Which of 11 crystals of space group Imm2 has a Debye temperature of 787 K, within 20 K? To answer this, we calculate the Debye temperature with PBEsol in VASP 6.6.1, one candidate at a time. For each candidate, the mean nearest-neighbour distance is known from earlier calculations:

```
candidate,mean nearest-neighbour distance (Å)
Ga2InSb3,2.673
AlB2P3,2.033
ZnCd2Hg2S5,2.474
Zn2BeSeS2,2.193
Si2N2O,1.671
GaInBAs3,2.334
AlGa2P2N,2.159
Ga2InP3,2.381
Al5Sb4P,2.552
ZnCdHgTe3,2.729
Ga2InAs3,2.478
```

Since earlier results for crystals of space group Imm2 show that a larger mean nearest-neighbour distance mostly goes with a lower Debye temperature, we can use the mean nearest-neighbour distance to guide the choice.

The first candidate is ZnCdHgTe3, with a Debye temperature of 166 K. That is too low, so the next candidate should have a smaller mean nearest-neighbour distance: Si2N2O, at 1.671 Å. It gives 803 K. That is close enough to 787 K, and the search ends with this crystal.